Which of 11 crystals of space group C2/m comes to a minimum direct gap of 7.430 eV, within 0.100 eV, was determined through successive PBE0@PBE calculations in GPAW 26.7.0, one candidate per run. Before the calculations, the structures were relaxed with PBE+D3(BJ).

The table below gives the known mean atomic mass of every candidate.

| candidate | mean atomic mass (u) |
|---|---|
| LiBiCl4 | 59.6 |
| Mg2SnBr6 | 71.9 |
| InSe | 96.9 |
| MgCdS10 | 38.1 |
| NbS2Cl2 | 45.6 |
| PtSnS4 | 73.7 |
| As2Te3 | 106.5 |
| ZrSn3S8 | 58.7 |
| WMoS4 | 68.0 |
| AlCl3 | 33.3 |
| As2Se3 | 77.4 |

For crystals of space group C2/m, earlier calculations indicate that the minimum direct gap is mostly smaller where the mean atomic mass is higher. The search made use of this. The first candidate is InSe, whose minimum direct gap comes out as 2.259 eV. Since the value falls short of the target, the next candidate is MgCdS10, whose mean atomic mass is lower at 38.1 u. Its result is 2.429 eV. This is too low, so a crystal with a lower mean atomic mass is taken next: AlCl3, with a mean atomic mass of 33.3 u. It gives 7.447 eV. This crystal is therefore the one that was sought, and the search ended there.